### A target density among crystals that contain calcium

Question: which of 11 crystals that contain calcium has a density of 3.7 g/cm³, within 0.1 g/cm³? We calculate the density with rSCAN in VASP 6.6.1, one candidate at a time. The table lists the known mean atomic mass of each candidate.

```
candidate,structure,mean atomic mass (u)
CaCO3,R-3c,20.02
CaPb2,P6_3/mmc,151.49
BaCa2PbBiSbS,I4mm,112.50
Ca3CS,Pm-3m,32.86
Ca2ScNbO6,P4/mmm,31.40
CaSnB2O6,R-3,27.64
BaCaMg4As4,P2/m,57.43
CaF2,fluorite,26.02
CaAgGe,P-62m,73.53
CaGeO3,R-3c,32.14
CaSnO3,cubic perovskite,41.36
```

Earlier results on crystals that contain calcium link the two properties. Where the mean atomic mass is higher, the density is mostly higher as well, and this guides which candidate to try.

The first run, for Ca3CS, gives 2.3 g/cm³. Since that is too low, we pick a crystal with a higher mean atomic mass, namely CaAgGe at 73.53 u. It gives 5.7 g/cm³. The last two results, on a straight line, point to a mean atomic mass of about 49.61 u. BaCaMg4As4 is closest with 57.43 u and gives 3.8 g/cm³. This is the crystal that was sought, with a value matching 3.7 g/cm³.